The aim is to identify, among 11 crystals that contain iodine, a crystal with a linear thermal expansion coefficient at 300 K of 45.6 ×10⁻⁶/K within 1.0 ×10⁻⁶/K, calculating the linear thermal expansion coefficient at 300 K of one candidate after another with PET-OMAD-S in UPET 0.3.1. The table below lists the formation energy for each candidate, taken from earlier calculations.

| candidate | structure | formation energy (eV/atom) |
|---|---|---|
| KNa3I4 | Pm-3m | -1.4056 |
| Na4ICl3 | Pm-3m | -1.6689 |
| Cu3AgI4 | P-43m | -0.2521 |
| Cu4IBr3 | P-43m | -0.2890 |
| Sr2PI | R-3m | -1.5064 |
| Li2HgI4 | P-42m | -0.9495 |
| Rb4IBr3 | Pm-3m | -1.7715 |
| Na4IBr3 | Pm-3m | -1.5743 |
| CuI | zinc blende | -0.2479 |
| Cs2RbI3 | P-3m1 | -1.6374 |
| CuI | wurtzite | -0.2466 |

Earlier results for crystals that contain iodine show that those with a higher formation energy mostly have a smaller linear thermal expansion coefficient at 300 K, and this guides the choice of candidates.

1. The crystal Cu3AgI4 comes first, and its linear thermal expansion coefficient at 300 K turns out to be 11.0 ×10⁻⁶/K.
2. Since the result lies below the target, the next candidate should have a lower formation energy. The crystal Na4ICl3, with -1.6689 eV/atom, gives 45.6 ×10⁻⁶/K.

The value is close enough to the target of 45.6 ×10⁻⁶/K, so the search ends with this crystal.